PBEsol calculations in VASP 6.6.1, one candidate at a time, are used to find which of 12 crystals that contain gallium reaches an effective electron mass of 0.04 mₑ within 0.01 mₑ. Previously calculated band gaps of the candidates are given below.

```
candidate       structure  band gap (eV)
ScAl4GaIn2O12          P1            3.1
MgAlGaO4             Imma            3.9
Al3GaSe6               Cm            1.1
SrGaBO4              Pnma            3.7
AlGa2BN4               Cm            2.8
ScAl2GaO6           I-42m            2.2
YAl2GaO6               Pm            2.1
AlGa5As4P2             P1            1.0
AlGa2In5P8             Pm            0.9
AlGaS3             Pmn2_1            1.4
Ga2HgSe4              I-4            0.9
Al3GaIn2Sb2As4         Cm            0.5
```

Earlier results for crystals that contain gallium show that a larger band gap mostly goes with a larger effective electron mass, which guides the choice.

First, YAl2GaO6 is calculated: 0.40 mₑ.

To lower the result, the next candidate has a smaller band gap: AlGa2In5P8 at 0.9 eV, yielding 0.09 mₑ.

Joining the last two results by a straight line gives a band gap of about 0.7 eV for the target. Al3GaIn2Sb2As4, with 0.5 eV, is nearest and gives 0.04 mₑ.

This crystal is the one sought, and the search ends.